# Tuning the mean nearest-neighbour distance of TiSi2GeO8 (P-1) by pressure

Which pressure gives TiSi2GeO8 (P-1) a mean nearest-neighbour distance of 1.826 Å, within 0.002 Å? This is determined with rigid-ion Morse in LAMMPS. Runs are possible only at the following settings: 0, 4, 8, 12 and 16 GPa.

The search starts at 0 GPa, with a result of 1.835 Å. So far the result is too high, and because pressure usually brings the atoms closer together, the search moves to 8 GPa: 1.818 Å. A linear estimate through the last two results gives about 4.2 GPa. Nearest available is 4 GPa: 1.826 Å. This meets the target within the tolerance. The search ends after three runs.